The aim is to find the pressure at which ScNiSb (half-Heusler) has a volume per atom of 18.9 Å³, to within 0.1 Å³. I use PET-OMat-S in UPET 0.3.1. Available settings: 0, 2.5, 5, 7.5 and 10 GPa. Calculations at other settings are not possible.

My first run is at 7.5 GPa. It gives 17.8 Å³.
So far the result is too low. Because pressure lowers the volume per atom, the next run used 5 GPa. It gives 18.2 Å³.
Drawing a straight line through the last two results puts the target near 0.6 GPa. At 0 GPa, the nearest setting, I obtain 18.9 Å³.
It matches the target of 18.9 Å³ within the tolerance. Search complete.